## Looking for a crystal with a chosen effective hole mass among crystals that contain gallium

Among 11 crystals that contain gallium, I searched for the one whose effective hole mass is 1.11 mₑ, with a tolerance of 0.01 mₑ. I calculated the effective hole mass for each candidate in turn using r2SCAN+D3(BJ) in GPAW. Before these calculations, I had relaxed the crystal structures with PBE+D3(BJ). For each candidate, the band gap is known from earlier calculations, as shown in the following table.

```
candidate           band gap (eV)
Ga4In4Se5S3 (P3m1)           0.98
GaInSe2 (C2/m)               1.00
GaSbI3Cl3 (P3)               2.01
Ga2In4Se3S3 (Cm)             1.48
Ga6In2Se5S3 (P3m1)           1.20
AlGa4In3Te8 (P3m1)           0.52
GaS (P6_3/mmc)               1.83
GaS (P-6m2)                  1.83
GaTe (P-6m2)                 0.48
Ga3InS4 (P3m1)               1.67
Ga7InSe8 (P3m1)              1.08
```

Since earlier results for crystals that contain gallium show that a larger band gap mostly means a larger effective hole mass, I used the band gap to decide where to look next.

The search started with Ga2In4Se3S3, whose effective hole mass turned out to be 0.39 mₑ.

This was too low, so I chose a crystal with a larger band gap next: GaSbI3Cl3, whose band gap is 2.01 eV. It gave 1.11 mₑ.

That meets the target of 1.11 mₑ within the tolerance, so this is the crystal I wanted, found after two runs.